We have 10 crystals that contain carbon and want one whose shear modulus is 218 GPa, plus or minus 7 GPa. One candidate at a time, we calculate it with MACE-MPA-0 in MACE 0.3.16. Each candidate's formation energy is already known from earlier calculations, and the table shows them.

```
candidate       structure  formation energy (eV/atom)
Ta4Al3C6         P6_3/mmc                     -0.4080
ZnFe6HgC2           Fm-3m                      0.1169
Si4Ge3Sn2Pb2C5         Pm                      0.5226
Ta6WC7               C2/m                     -0.5325
Hf2Ta3WC6              Cm                     -0.6784
Si8Ge7C             F-43m                      0.1376
ThFe2SiC             Cmcm                     -0.5301
LaNbC2             P4/mmm                      0.1821
Ta2C                P-31m                     -0.5874
Si6GeSn2C7           Imm2                      0.3279
```

For crystals that contain carbon, the formation energy and the shear modulus have mostly moved in opposite directions in earlier results: a higher formation energy, a lower shear modulus. That tells us where to look next. Let's begin with Ta2C. Its shear modulus is 118 GPa. Since that's too low, we look for a lower formation energy. For Hf2Ta3WC6 the formation energy is -0.6784 eV/atom, and the result is 222 GPa. So this crystal is the match, and the search ends after two runs.